# Matching a set electronic permittivity among crystals of space group R-3m that contain fluorine

Target: an electronic permittivity of 2.6, within 0.1, among 9 crystals of space group R-3m that contain fluorine. Candidates are run one by one with PBEsol in VASP 6.6.1. Known band gap of the candidates, from earlier calculations, is listed below.

```
candidate	band gap (eV)
KNaF2	6.1
SrCaF4	6.8
NaYF4	6.8
Ba2CuO2F	2.3
KHF2	6.7
CsNaF2	5.6
NaAgF2	1.3
SrCdF4	4.1
SrPbF4	4.5
```

The choice is guided by earlier results for crystals of space group R-3m that contain fluorine: where the band gap is larger, the electronic permittivity is mostly lower.

The first candidate is KHF2. Its electronic permittivity comes out at 1.7. That is too low, so a crystal with a smaller band gap is next: SrCdF4, at 4.1 eV. It gives 2.6. With this result the search is complete: this crystal meets 2.6.